## Matching a wanted density with one of the crystals of three elements

Suppose we need a density of 6.89 g/cm³, within 0.30 g/cm³, and have 11 crystals of three elements to choose from. Using LDA in SIESTA, we calculate the density of one candidate after another. This table lists the known mean atomic mass of each candidate.

| candidate | structure | mean atomic mass (u) |
|---|---|---|
| NiAg2Sn | Heusler | 98.3 |
| SnPb3O4 | Imma | 100.5 |
| InIrBi | half-Heusler | 172.0 |
| ZrWC2 | Pmm2 | 74.8 |
| Sc2AlN3 | P-3m1 | 26.5 |
| Ge3Te2Se | P-3m1 | 92.0 |
| Si4GeC | Imm2 | 32.8 |
| YIn3O6 | R3 | 52.9 |
| Zn4Ni3Cu | I4/mmm | 62.6 |
| Sn2Pb3S5 | C2/m | 101.9 |
| Li3Os4Si3 | C2/m | 86.6 |

For crystals of three elements, earlier results suggest that the density is mostly higher when the mean atomic mass is higher. We let this guide the search. First comes NiAg2Sn: 10.24 g/cm³. The result is above the target, so we move to a lower mean atomic mass. The crystal YIn3O6, at 52.9 u, gives 6.78 g/cm³. This is the crystal we were looking for.